The volume per atom of ZrSi2GeO8 (C2/m) is to be brought to 9.534 Å³, within 0.010 Å³, by adjusting the biaxial strain in the (001) plane. All runs use r2SCAN in VASP 6.6.1. Results can be obtained at 0, +0.8, +1.6 and +2.4 %. Intermediate or additional settings are not available.

At +0.8 %, the initial calculation yields 9.462 Å³. At this stage the result is too low. It is known that stretching a crystal usually gives it more volume. The search therefore moves to +2.4 %, where the value is 9.613 Å³.

A straight line through the last two runs reaches the target at about +1.56 %. The nearest available setting, +1.6 %, gives 9.537 Å³. This meets the target within the tolerance. The search concludes after three runs.